Calculations with PBEsol in GPAW with local orbitals, carried out for one candidate at a time, are used to find which of 10 crystals that contain zirconium has a band gap of 2.5 eV within 0.1 eV. Already known for all candidates is the mean atomic mass, shown in the table below.

<table>
<tr><th>candidate</th><th>mean atomic mass (u)</th></tr>
<tr><td>ZrSiO4 (F-43m)</td><td>31</td></tr>
<tr><td>ZrSi3O8 (C2/m)</td><td>25</td></tr>
<tr><td>Zr2TaRuO8 (Imm2)</td><td>49</td></tr>
<tr><td>ZrHfO4 (Cmmm)</td><td>56</td></tr>
<tr><td>ZrCoBi (half-Heusler)</td><td>120</td></tr>
<tr><td>ZrTi2Pb3O9 (Pm)</td><td>64</td></tr>
<tr><td>ZrRuPb2O6 (I4/m)</td><td>70</td></tr>
<tr><td>ZrMo2O8 (C2/m)</td><td>37</td></tr>
<tr><td>ZrHf3Pb8 (Cm)</td><td>190</td></tr>
<tr><td>Zr3HfPb8 (Cm)</td><td>176</td></tr>
</table>

For crystals that contain zirconium, previous results show a smaller band gap in most cases where the mean atomic mass is higher. This relation directs the search.

Calculated first, ZrSi3O8 has a band gap of 2.8 eV.

As the result exceeds the target, the next candidate has a higher mean atomic mass. This is ZrMo2O8, at 37 u, which gives 2.5 eV.

This crystal is therefore the one sought, and the search ends.